The question is at which pressure the minimum direct gap of LuNbO4 (P-4m2) reaches 2.22 eV, within 0.01 eV. Calculations with PBE in VASP answer it. Runs could be performed at 0, 5, 10, 15 and 20 GPa and at no other settings.

A first calculation at 0 GPa gives 2.10 eV. The first run, at the extreme end of the available settings, gives a value below the target, so only the settings on one side remain. The next is 10 GPa, which gives 2.17 eV.

By a linear estimate from the last two runs, the target lies at about 17.1 GPa. The nearest setting, 15 GPa, yields 2.20 eV. A straight line through the last two runs reaches the target at about 18.3 GPa. The nearest available setting, 20 GPa, gives 2.22 eV. With this value inside the tolerance, no further runs are needed.

Each run described above appears in the table below, in the order carried out.

| pressure (GPa) | minimum direct gap (eV) |
|---|---|
| 0 | 2.10 |
| 10 | 2.17 |
| 15 | 2.20 |
| 20 | 2.22 |